The aim is to find the strain along [0001] under uniaxial stress at which the product of resistivity and mean free path of MgB2 (P6/mmm) equals 8.889 ×10⁻¹⁶ Ω m² to within 0.007 ×10⁻¹⁶ Ω m². Calculations were performed with PBEsol in the unnamed code. Calculations are available only at -1.6, -0.8, 0, +0.8 and +1.6 %.

The search starts at 0 %, with a result of 8.962 ×10⁻¹⁶ Ω m².
The value is too high. To determine the direction of change, a second run at +1.6 % was made, which gives 9.032 ×10⁻¹⁶ Ω m².
From a straight line through the previous two runs, the target is expected at about −1.67 %. The next run was therefore made at −1.6 % and gives 8.889 ×10⁻¹⁶ Ω m².
This meets the target within the tolerance, so the search terminates.